The question is at which pressure the volume per atom of GaInO3 (C2/m) reaches 11.85 Å³, within 0.03 Å³. I answer it with PBE calculations in CP2K. The set of settings I can compute is fixed to 0, 2, 4, 6 and 8 GPa, and no other setting can be checked.

The first run, at 6 GPa, gives 11.68 Å³.

So far the value is too low. It is known that pressure lowers the volume per atom. I therefore choose 4 GPa as the next setting and obtain 11.84 Å³. This is close enough to 11.85 Å³, so no further run is needed.